### The pressure at which GeSiC2 (R3m) reaches a given lattice parameter a

This part of the data set asks at which pressure the lattice parameter a of GeSiC2 (R3m) reaches 3.118 Å, within 0.002 Å. The answer comes from calculations with PET-OMAD-S+D3(BJ) in UPET. The data set contains runs for 0, 1.5, 3 and 4.5 GPa, and for no other settings.

At 3 GPa, the first calculation gives 3.111 Å. Because pressure usually shortens the lattice parameters, a value that is too low tells us which side to search next. The next setting is 0 GPa, with a result of 3.147 Å. The results at 0 GPa and 3 GPa enclose the target. The run at 1.5 GPa, between them, gives 3.119 Å. This meets the target of 3.118 Å within the tolerance. The search took three runs in total.